We want the pressure at which Ti2SiGe (Pmmm) has a mean nearest-neighbour distance of 2.5774 Å, give or take 0.0030 Å. To find it we run LDA calculations with the unnamed plane-wave code. Now, runs can be done at 0, 5, 10 and 20 GPa, but not at any other setting.

The first run is at 0 GPa, and it comes out at 2.5938 Å. What we have so far is too high. Physics helps here: pressure usually brings the atoms closer together. Following that, the next setting is 10 GPa, and it gives 2.5613 Å. Drawing a straight line through the last two points puts the target near 5.0 GPa, so we go to 5 GPa, the closest available setting, and get 2.5759 Å. That is within the tolerance of the target, so the search stops here.